## Matching a wanted volume per atom for AlB5N6 (P3m1) by adjusting the biaxial strain in the (10-10) plane

The task is to find the biaxial strain in the (10-10) plane that puts the volume per atom of AlB5N6 (P3m1) at 6.39 Å³, with a tolerance of 0.02 Å³. We calculate with GFN1-xTB, using tblite. The available settings are -3.6, -2.4, -1.2 and 0 %. There are no runs at any other setting.

First run, at 0 %: 6.76 Å³.

We know that stretching a crystal usually gives it more volume. With the current value too high, that points to −2.4 %, and the run there gives 6.50 Å³.

On a straight line through the last two results, the target sits at about −3.4 %. At −3.6 %, the nearest setting, we get 6.38 Å³.

That meets the target of 6.39 Å³ within the tolerance, which ends the search.